The aim here is to find the biaxial strain in the (001) plane for which AlGa7As5P3 (Pm) has a strain normal to the plane of 0.97 %, to within 0.09 %. Calculations were carried out with VASP at the PBEsol level. Runs are available at -2, -1, +1 and +2 % and at no other settings.

The initial setting of +1 % results in -0.46 %.

Because a crystal that is stretched in a plane usually gets thinner across it, a result that is too low points towards -2 %. The calculation at that setting gives 0.97 %. With the target of 0.97 % now matched within the tolerance, the search ends after two runs.